Search among crystals of space group I-4m2 for a target minimum optical phonon frequency

Among 11 crystals of space group I-4m2, a crystal with a minimum optical phonon frequency of 124.5 cm⁻¹, within 8.0 cm⁻¹, is sought. Calculations with PBEsol in Quantum ESPRESSO are carried out for one candidate after another.

Listed below, for each candidate, is the mean nearest-neighbour distance as obtained in earlier calculations.

```json
[
  {"candidate": "Sc2InN3", "mean nearest-neighbour distance (Å)": 2.102},
  {"candidate": "MgZn2SeS2", "mean nearest-neighbour distance (Å)": 2.372},
  {"candidate": "Al2BP3", "mean nearest-neighbour distance (Å)": 2.200},
  {"candidate": "Al2BAs3", "mean nearest-neighbour distance (Å)": 2.301},
  {"candidate": "Al2BSb3", "mean nearest-neighbour distance (Å)": 2.500},
  {"candidate": "Mg2CdS3", "mean nearest-neighbour distance (Å)": 2.459},
  {"candidate": "AlB2N3", "mean nearest-neighbour distance (Å)": 1.645},
  {"candidate": "ZrBN2Cl", "mean nearest-neighbour distance (Å)": 1.791},
  {"candidate": "SiGeSn2O8", "mean nearest-neighbour distance (Å)": 1.761},
  {"candidate": "Al2BN3", "mean nearest-neighbour distance (Å)": 1.764},
  {"candidate": "Al2Ga2InAs5", "mean nearest-neighbour distance (Å)": 2.477}
]
```

A trend known from earlier results for crystals of space group I-4m2 was used: a larger mean nearest-neighbour distance mostly goes with a lower minimum optical phonon frequency. First, Mg2CdS3 is calculated, giving a minimum optical phonon frequency of 67.5 cm⁻¹. The last value lies below the target. Moving to a smaller mean nearest-neighbour distance, Al2BAs3 (2.301 Å) is calculated, and 80.8 cm⁻¹ is obtained. A straight line through the last two results puts the target at a mean nearest-neighbour distance of about 1.782 Å. Of the remaining candidates, ZrBN2Cl comes closest (1.791 Å), and it gives 166.7 cm⁻¹. A straight line through the last two results puts the target at a mean nearest-neighbour distance of about 2.042 Å. Of the remaining candidates, Sc2InN3 comes closest with 2.102 Å, and it gives 124.9 cm⁻¹. The target 124.5 cm⁻¹ is thereby met, so this crystal was taken as the one looked for.